Screening crystals that contain tellurium for a target density

The target is a density of 3.960 g/cm³ ± 0.200 g/cm³. Among 12 crystals that contain tellurium, candidates are calculated one by one using PBE (VASP).

Known values of mean atomic mass for all candidates are as follows.

| candidate | structure | mean atomic mass (u) |
|---|---|---|
| CdHg5Te6 | P4/mmm | 156.7 |
| In2TeBr4 | R-3m | 96.7 |
| Si3Sb2Te | P-6m2 | 75.9 |
| GeSb4Te7 | P-3m1 | 121.1 |
| Be3Te | R3m | 38.7 |
| PtTe2 | P6/mmm | 150.1 |
| Mg2ZnTeS2 | P4/mmm | 51.0 |
| Si2Te4S | P-3m1 | 85.5 |
| PtTe | zinc blende | 161.3 |
| Bi6Te | P-3m1 | 197.4 |
| SiTeS | P4mm | 62.6 |
| HgTe | NiAs type | 164.1 |

Earlier results for crystals that contain tellurium show that a higher mean atomic mass mostly accompanies a higher density. This trend guides the choice of candidates.

1. The first calculation, for Si3Sb2Te, yields 5.934 g/cm³.
2. The next candidate, Mg2ZnTeS2, has a lower mean atomic mass of 51.0 u, chosen because the last result was too high. Its result is 3.653 g/cm³.
3. Linear estimate: mean atomic mass of about 54.4 u. Among the remaining candidates, SiTeS (62.6 u) is nearest and yields 3.977 g/cm³.

This is the crystal that was sought, and the search ends.